### A screen of crystals that contain copper for a chosen Debye temperature

Target: a Debye temperature of 350 K, within 10 K, from a pool of 12 crystals that contain copper. Each run covers one candidate, using r2SCAN in the unnamed code.

Known values of the volume per atom, taken from earlier calculations, are given for all candidates in the table.

| candidate | structure | volume per atom (Å³) |
|---|---|---|
| AlCuIrRu | P4mm | 13.090 |
| InCuSeS | Cc | 22.821 |
| Al6Cu3PtRu2 | P4/mmm | 13.325 |
| Cu2SiTe3 | Imm2 | 26.028 |
| InCuSeS | Pm | 22.827 |
| InCuSe2 | I-42d | 24.567 |
| Al3Cu | C2/m | 14.685 |
| Cu3AsS4 | I-42m | 18.114 |
| NiCuRu | P3m1 | 12.039 |
| CuAgSn | half-Heusler | 19.136 |
| Cu2Se | Pn-3m | 23.123 |
| BaCuAgO2 | C2/c | 17.477 |

Earlier results for crystals that contain copper show that those with a larger volume per atom mostly have a lower Debye temperature. This guides the choice of candidates. We start with Cu2SiTe3, which gives 246 K. Since the result falls short, the next pick has a smaller volume per atom: InCuSeS (Cc) at 22.821 Å³, yielding 259 K. The value lies below the target. Next is CuAgSn, whose volume per atom of 19.136 Å³ is smaller, and it gives 210 K. Contrary to the rule of thumb, CuAgSn moved further from the target. Volume per atom alone does not decide the outcome, and we carry on. With the result too low, we turn to Al6Cu3PtRu2, which has a smaller volume per atom (13.325 Å³). Result: 440 K. The linear estimate from the last two results is a volume per atom of about 15.599 Å³. Al3Cu, with 14.685 Å³, is nearest among those left and gives 455 K. This run on Al3Cu went the wrong way, showing that volume per atom is not the only factor. We continue the search. With the result too high, we turn to Cu3AsS4, which has a larger volume per atom (18.114 Å³). Result: 356 K. That matches the target of 350 K, and the search among crystals stops here.